### Picking out one of the crystals that contain nitrogen by its mean nearest-neighbour distance

Which of these 14 crystals that contain nitrogen has a mean nearest-neighbour distance of 2.0389 Å, within 0.0200 Å? We find out by calculating mean nearest-neighbour distance for one candidate after another with r2SCAN+rVV10 in VASP 6.6.1. We already have the mean atomic mass for every candidate, listed below.

```
candidate	structure	mean atomic mass (u)
NaN3	R-3m	16.25
AlGaPN	I-4m2	35.42
ScBN2	P-3m1	20.95
TaNbN2	Cm	75.47
GaB3As2N2	P3m1	35.00
Ge2N2O	Imm2	37.85
TaNb4N5	R-3m	62.26
YScInN3	Imm2	48.45
In2B4PN5	P3m1	31.16
GaAlN2	P-4m2	31.18
GaInN2	R-3m	53.14
AlIn3N4	P3m1	53.43
Al2B4Sb3N3	Amm2	42.04
HfGeN2	P4/mmm	69.78
```

Looking at earlier results for crystals that contain nitrogen, we see that a higher mean atomic mass usually comes with a larger mean nearest-neighbour distance. That tells us where to look.

First up is Al2B4Sb3N3: 1.7779 Å. Since the result is below the target, we pick TaNb4N5 with its higher mean atomic mass of 62.26 u. That gives 2.2035 Å. A linear estimate from the last two runs points to a mean atomic mass of around 54.44 u. So next is AlIn3N4, at 53.43 u, and the result is 2.0482 Å. This one meets the target of 2.0389 Å within the tolerance, which makes it the crystal we were after.